Calculations with PET-OMat-S in UPET were used to find the biaxial strain in the (001) plane at which the volume per atom of SnPbSeS (Pmm2) came to 27.601 Å³, to within 0.030 Å³. Runs were available for -2.25, -1.5, -0.75 and 0 %, and only for these.

A first run was made at 0 %. It gave 28.222 Å³. -1.5 % was run next and gave 27.820 Å³. It lay on the side indicated by physics, since stretching a crystal usually gives it more volume and the value so far had been too high. Taking a straight line through the previous two runs, the target lay at about -2.32 %. -2.25 % was the nearest setting available and gave 27.581 Å³. With this the target of 27.601 Å³ was met within the tolerance, and the search stopped.

All runs are collected in the table below, in the sequence in which they were performed.

\begin{tabular}{lr}
\hline
strain (\%) & volume per atom (Å³) \\
\hline
0 & 28.222 \\
-1.5 & 27.820 \\
-2.25 & 27.581 \\
\hline
\end{tabular}